Target: a lattice parameter c of 3.94 Å for Si (I4/mmm), with a tolerance of 0.01 Å. We vary the share of Si replaced by Ge and calculate each case with r2SCAN in VASP 6.6.1. The available runs are at 0, 25, 62.5, 87.5 and 100 % only.

At 100 % the result is 4.01 Å. The first run used an end of the available range and gave a value above the target. Only settings on one side remain, so 62.5 % is run next. It gives 3.94 Å. This is close enough to 3.94 Å, within the tolerance. The search ends after two runs.